Target: a strain normal to the plane of 0.10 % for GdC2 (I4/mmm), to within 0.02 %, by varying the biaxial strain in the (001) plane. Calculations were done with PBEsol in VASP. Calculations can only be run at the following settings: -2.4, -1.2, +1.2 and +2.4 %.

Starting at −2.4 %, we obtain 0.17 %. So far the result is too high, and a crystal that is stretched in a plane usually gets thinner across it. That points to −1.2 %, which gives 0.09 %. That is within the tolerance of the target, so the search stops here. By interpolation, the value 0.10 % itself lies at about −1.35 %.